## Searching crystals of space group P3m1 for a wanted isotopically pure lattice thermal conductivity at 300 K

The task is to find, among 10 crystals of space group P3m1, one with an isotopically pure lattice thermal conductivity at 300 K of 42 W/(m K) within 2 W/(m K). Each candidate is calculated in turn with PBEsol in VASP 6.6.1.

Already available for every candidate is its mean atomic mass:

```
candidate  mean atomic mass (u)
AlGa2As2P                 57.87
Mg2SeS                    39.91
LuCuS2                    75.66
B8PN7                     13.47
ScIn3N4                   55.68
Al2BAsP2                  33.61
ScCuS2                    43.16
GaAlP2                    39.66
AlBP2                     24.93
AlIn3Sb4                 107.31
```

For crystals of space group P3m1, earlier results suggest that a higher mean atomic mass mostly comes with a lower isotopically pure lattice thermal conductivity at 300 K. The candidates are picked with this in mind.

Starting with Mg2SeS, the result is 15 W/(m K). That is too low, so a crystal with a lower mean atomic mass comes next: AlBP2, with a mean atomic mass of 24.93 u. It gives 56 W/(m K). Next comes Al2BAsP2, whose mean atomic mass of 33.61 u is nearest to 30.05 u, where a straight line through the last two results reaches the target. It gives 42 W/(m K). That matches the target of 42 W/(m K), and the search stops after three runs.